Share of As replaced by Sb as a handle on the volume per atom of InAs (zinc blende)

We look for the share of As replaced by Sb at which InAs (zinc blende) has a volume per atom of 28.4 Å³, within 0.3 Å³, using PBEsol in VASP 6.6.1. We can run the calculations at 0, 25, 50, 75 and 100 %, and at no other settings.

Our first run is at 50 %. It yields 31.4 Å³. This is too high, and one run does not tell us which way to go. A second run at 75 % gives 33.0 Å³.

A straight line through the last two runs reaches the target at about 3 %. The nearest available setting is 0 %, which gives 28.3 Å³. That is within the tolerance, which ends the search after three runs.